Among 11 crystals of three elements, I wanted one with a minimum direct gap of 0.82 eV, to within 0.10 eV. The minimum direct gap was calculated with PBEsol in the unnamed plane-wave code for one candidate at a time. Earlier calculations already give the volume per atom for all candidates. Here they are:

```
candidate,structure,volume per atom (Å³)
ZrHfO4,P4/mmm,10.8
Cd4HgSe5,I-4,28.3
Si3GeO8,R3m,18.0
LiInS2,Pna2_1,22.5
Al6SbAs5,P3m1,23.8
Ga3InN4,Cm,12.3
SrTiO3,P6_3/mmc,12.2
SiGeO4,P2_1/c,8.0
NaLiSe2,P3m1,21.9
Cd2TeSe,Cm,31.0
Ca3GeS,Pnma,26.9
```

In earlier results for crystals of three elements, the minimum direct gap is mostly smaller when the volume per atom is larger. This trend guides the choice.

I began with Si3GeO8 and got 4.74 eV. Above the target, so I went to a larger volume per atom. Cd2TeSe (31.0 Å³) gives 0.32 eV. The linear estimate from the last two points gives a volume per atom of about 29.5 Å³. Of the remaining crystals, Cd4HgSe5 comes closest at 28.3 Å³, with 0.17 eV. For Cd4HgSe5 the value went the wrong way despite its volume per atom. The rule of thumb does not hold every time, and I carried on. Since the result is below the target, I picked Al6SbAs5, with a smaller volume per atom of 23.8 Å³. Its result is 0.75 eV. That matches the target of 0.82 eV within the tolerance, so this crystal is the one, found after four runs.